At what thickness of a film with (010) faces does the density of states near the Fermi level of TiMoP2 (Imm2) reach 0.685 states/eV per atom, within 0.010 states/eV per atom? Calculations with PBE in GPAW answer this. Calculations can be done for 5, 6.6, 8.3 and 9.9 Å and for no other setting.

The first setting tried is 5 Å. It yields 0.754 states/eV per atom. The result is too high, and the first run sat at the edge of the range. So only one direction is left. Running 6.6 Å gives 0.752 states/eV per atom. The last step went the right way, but not far enough. We go further, to 8.3 Å, and get 0.679 states/eV per atom. This is within the tolerance. The search ends.